The question here is at which thickness of a hydrogen-capped film with (100) faces the electron affinity of SiGe (Pnma) reaches 3.706 eV, within 0.004 eV. I answered it with PBE calculations in SIESTA 5.4.2. Keep in mind that we can run it at 9.8, 13.1, 16.3 and 19.6 Å, and at no other setting.

Starting at 13.1 Å, the result was 3.764 eV.

That is too high, and from one run alone it isn't clear which way to go, so the second run was at 9.8 Å. It gave 3.707 eV.

This result is close enough to 3.706 eV, so no further runs are needed. The search took two runs in total.